**Finding the biaxial strain in the (001) plane at which Ga2In2SbAs3 (Pm) reaches a chosen volume per atom**

The aim here is to find the biaxial strain in the (001) plane at which the volume per atom of Ga2In2SbAs3 (Pm) reaches 27.9 Å³, within 0.1 Å³. This is done with calculations using PBEsol in Quantum ESPRESSO. It should be kept in mind that runs are possible only at 0, +1, +2 and +3 %.

A first run is made at 0 %, and it gives 26.7 Å³. The current result is too low. From physics it is known that stretching a crystal usually gives it more volume. Following this, the next run used +1 % and gave 27.1 Å³. A linear estimate from the last two runs gives about +3.0 %. The next run is therefore made at +3 %, the nearest available setting, and gives 27.9 Å³. With this value inside the tolerance, the search is finished.